Which biaxial strain in its plane gives the target mean nearest-neighbour distance for GeSe (single layer)

Using GPAW with PBE, I looked for the biaxial strain in its plane at which the mean nearest-neighbour distance of GeSe (single layer) came to 2.568 Å, allowing a deviation of 0.001 Å. Only the settings -1, -0.5, 0, +0.5 and +1 % were available for runs, so I could not check anything in between.

I started at 0 %, which gave 2.563 Å. With the result too low, I used the fact that stretching a crystal usually moves its atoms apart to pick the side of the next step. +1 % gave 2.573 Å.

A linear estimate from the previous two points gave about +0.50 %. I ran the nearest available setting, +0.5 %, which gave 2.568 Å. Since that was close enough to 2.568 Å, no further runs were needed.

The runs described above, in the order they were made, were as follows:

```
strain (%)  mean nearest-neighbour distance (Å)
0                                         2.563
1                                         2.573
0.5                                       2.568
```